### Finding a crystal with a chosen volume per atom among crystals that contain silicon

Candidates are calculated one after another until one has a volume per atom of 9.79 Å³, within 0.50 Å³. The pool holds 14 crystals that contain silicon. The method is LDA in VASP.

The following table lists each candidate with its mean atomic mass.

```
candidate   structure  mean atomic mass (u)
Zn4Si3GeN8        P-4                  33.2
Fe4Si3Sn           R3                  53.3
SiGeSn2O8        Cmm2                  38.8
HfMoSi2          Pmm2                  82.7
HfSiGePbO8        P-1                  51.2
SiGeO4           Cmmm                  27.5
Fe4Si3Ge           R3                  47.5
SiGe3Sn           R3m                  72.9
Co3NiSi8         Cmmm                  38.3
Co3Ni2Si10       C2/m                  38.3
Si5Sn          P2_1/m                  43.2
ZrTiSi2          Pmmm                  48.8
HfSi2          P6/mmm                  78.2
Zr2SiN4            Pm                  38.1
```

The choice of candidate follows a rule for crystals that contain silicon. In earlier results, a higher mean atomic mass mostly came with a larger volume per atom.

1. First, Fe4Si3Ge is calculated. It gives 10.83 Å³.
2. The target is lower. Hence Si5Sn is tried, whose mean atomic mass is lower at 43.2 u. Its value is 21.87 Å³.
3. The step to Si5Sn went the wrong way. The rule of thumb does not always hold. The mean atomic mass is one factor among others. The next candidate is Zn4Si3GeN8, selected for its lower mean atomic mass of 33.2 u, since the previous value was too high. Its result is 10.26 Å³.

With this result the search is complete after three runs. This crystal is the answer.